# A worked example: the in-plane stress of Cd2SeS (P3m1) as a function of the biaxial strain in the (0001) plane

Suppose we need the in-plane stress of Cd2SeS (P3m1) to be −0.535 GPa, to within 0.090 GPa. At which biaxial strain in the (0001) plane does that happen? Calculations with PBEsol in GPAW can tell us. For this question, the allowed settings are -1, -0.5, +0.5 and +1 %. A run at any other setting is not possible.

As a first run, we take +0.5 %. This gives 0.450 GPa. So far the value is too high. Since more stretching needs more tensile stress, the next setting should lie on the side this points to, so we try −1 %. It gives −0.943 GPa. Next, we draw a straight line through the last two points. It meets the target near −0.56 %, so we run at −0.5 %, the closest setting, and get −0.473 GPa. Since this lies within the tolerance, no further runs are needed.